## Selecting among crystals of three elements a crystal with a prescribed electronic permittivity

Among 16 crystals of three elements, one is sought whose electronic permittivity equals 2.21 within 0.20. The candidates are calculated one after the other with r2SCAN+D3(BJ) in the unnamed plane-wave code.

The values of band gap from earlier calculations are collected in the following table.

| candidate | structure | band gap (eV) |
|---|---|---|
| CuScO2 | R-3m | 2.458 |
| LiCuS | half-Heusler | 1.472 |
| BaClF | P4/nmm | 5.931 |
| Sr4CaO5 | I4/m | 3.864 |
| SiCN2 | Pmn2_1 | 1.967 |
| KZnF3 | cubic perovskite | 4.667 |
| MgSnO3 | R-3 | 3.597 |
| HfSiSe4 | I4_1/amd | 1.148 |
| SnSeS | P-3m1 | 1.231 |
| ScNbO4 | P2/c | 4.008 |
| KNbO3 | R-3 | 4.438 |
| SrClF | P4/nmm | 6.490 |
| Ba2SnO4 | I4/mmm | 3.524 |
| NaNbO3 | R-3 | 4.587 |
| SrTiO3 | R3c | 2.452 |
| AgGaS2 | I-42d | 1.621 |

The choice is guided by earlier results for crystals of three elements: where the band gap is larger, the electronic permittivity mostly takes a smaller value.

The search begins with CuScO2. Its electronic permittivity is calculated to be 5.54. The result lies above the target. The next choice is therefore KZnF3, whose band gap of 4.667 eV is larger. Its result is 2.28. This crystal therefore satisfies the condition, and the search ends after two runs.